We are looking for a crystal among 10 crystals that contain carbon whose density is 8.29 g/cm³, to within 0.40 g/cm³. Each candidate is calculated with r2SCAN in the unnamed code, one after the other. For each candidate we already know the mean atomic mass, as shown below.

```
candidate     structure  mean atomic mass (u)
Ta2GaC              R3m                   111
Sc2AlC2          I4/mmm                    28
NbW2CN2           P-6m2                    83
HfVWC2              R3m                    87
WSiC2            P6_3mc                    59
YInCO            P6_3mc                    58
ZnCN2             I-42d                    26
Hf2InC              R3m                   121
NiGeC      half-Heusler                    48
MgTi6AlC2        P4/mmm                    36
```

Among crystals that contain carbon, a higher mean atomic mass has mostly gone together with a higher density in earlier results. That trend helps decide which candidate to try next.

For the first candidate, YInCO, the result is 6.14 g/cm³. The target lies higher, so we went to a crystal with a higher mean atomic mass: NbW2CN2, at 83 u, which gives 13.26 g/cm³. From a linear estimate through the last two points, the target corresponds to a mean atomic mass near 66 u. The closest candidate left is WSiC2, at 59 u, which yields 8.42 g/cm³. This crystal meets the target within the tolerance, so no further candidates were needed after three runs.